We want the strain along [100] under uniaxial stress at which the volume per atom of AlGa3In2As6 (Cm) comes to 24.36 Å³, give or take 0.03 Å³, and we are finding it with PBEsol in VASP. For now, the set of settings we can run is limited to -2, -1, 0, +1 and +2 %.

Starting from 0 %, we get 24.49 Å³.

Our current value is too high, and stretching a crystal usually gives it more volume. That tells us which side to search, so the next setting was -2 %, giving 24.23 Å³.

The linear estimate from the two most recent runs is about -1.0 %, so we went to the nearest available setting, -1 %. That gives 24.36 Å³.

This is close enough to the target of 24.36 Å³, and we stop after three runs.

The table below lists every run described above, in the order in which it was done.

```
strain (%)  volume per atom (Å³)
0                          24.49
-2                         24.23
-1                         24.36
```